# A crystal of specified density from crystals of space group I-4m2

Which of 10 crystals of space group I-4m2 has a density of 5.79 g/cm³, within 0.05 g/cm³? The density is calculated with LDA in CP2K, one candidate at a time. Already known for all candidates is the mean atomic mass:

| candidate | mean atomic mass (u) |
|---|---|
| In2BSb2P | 85.8 |
| In3SbAs2 | 102.7 |
| Al2InP2N | 40.8 |
| Y2VAsO8 | 36.0 |
| GaIn2As3 | 87.4 |
| VInSi2O8 | 29.2 |
| Al2InN3 | 35.1 |
| In2CuAsSe2 | 87.7 |
| YGeSbS4 | 58.8 |
| AlIn2As3 | 80.2 |

Among crystals of space group I-4m2, those with a higher mean atomic mass have mostly had a higher density in earlier results, and the choice of candidates follows this.

First candidate: In2BSb2P, giving 5.72 g/cm³. Too low, hence a higher mean atomic mass. GaIn2As3, at 87.4 u, gives 5.63 g/cm³. With GaIn2As3, the result moves away from the target despite its mean atomic mass. The search proceeds. To bring the value up, In2CuAsSe2 with a higher mean atomic mass (87.7 u) is calculated next: 5.83 g/cm³. The value falls inside the tolerance, so the search stops with this crystal.